Matching a target elastic constant C44 within crystals of space group I-4m2 that contain arsenic

Find one of 13 crystals of space group I-4m2 that contain arsenic whose elastic constant C44 is 37.11 GPa, within 1.00 GPa. You compute the candidates one after another using PET-OMAD-S in UPET.

The table below lists the formation energy of each candidate, taken from earlier calculations.

```
candidate	formation energy (eV/atom)
AlGa2AsP2	-0.421
GaIn4As4N	-0.083
Al2InAs2P	-0.375
Al2GaAsP2	-0.459
GaIn2SbAs2	-0.152
Ga5SbAs4	-0.260
Al5AsP4	-0.538
Al3Sb2As	-0.200
In3Sb2As	-0.102
Ga2InAs3	-0.258
Ga5SbAs2P2	-0.281
AlIn2As2N	-0.094
Al2GaAs2P	-0.430
```

Among crystals of space group I-4m2 that contain arsenic, those with a higher formation energy mostly have a lower elastic constant C44 in earlier results, and this guides our choice. For GaIn2SbAs2, the first candidate, you obtain 30.04 GPa. Since the value falls short of the target, Ga5SbAs2P2 comes next, with a lower formation energy of -0.281 eV/atom. It gives 47.05 GPa. A straight line through the two latest results reaches the target at a formation energy of about -0.206 eV/atom. The best match left is Al3Sb2As (-0.200 eV/atom), and it yields 38.95 GPa. None of the untried candidates has a formation energy between -0.200 eV/atom and -0.152 eV/atom, the range that the results and the search rule point to. The search therefore ends without a match after three runs. The closest value comes from Al3Sb2As: 38.95 GPa.